## Which crystal fits? A target minimum direct gap among crystals that contain indium

There are 12 crystals that contain indium to choose from. We look for one with a minimum direct gap of 1.8 eV, within 0.1 eV. The minimum direct gap is calculated with rSCAN in GPAW, one candidate at a time. Earlier calculations give the formation energy of every candidate. These values are listed below.

```
candidate,formation energy (eV/atom)
Ga5InAs6 (P3m1),-0.43
GaInO3 (P6_3/mmc),-1.96
In2AsP (R3m),-0.38
Al2GaInN4 (P3m1),-0.91
In3SbP2 (I-4m2),-0.29
InP (zinc blende),-0.38
AlInCu2O4 (P-3m1),-1.69
GaInCu2O4 (P-3m1),-1.37
InBSbP (P3m1),0.05
AlInP2 (P3m1),-0.55
In4As3P (Amm2),-0.38
AlInAs2 (P3m1),-0.49
```

We know something about crystals that contain indium from earlier results. When their formation energy rises, their minimum direct gap mostly falls. So a candidate with a higher formation energy likely has a smaller minimum direct gap.

The first calculation is for InP. It gives 1.0 eV. This is too low. So we pick a crystal with a lower formation energy: Al2GaInN4, with -0.91 eV/atom. It gives 1.7 eV. The value agrees with 1.8 eV within the tolerance. So this crystal is the one we wanted.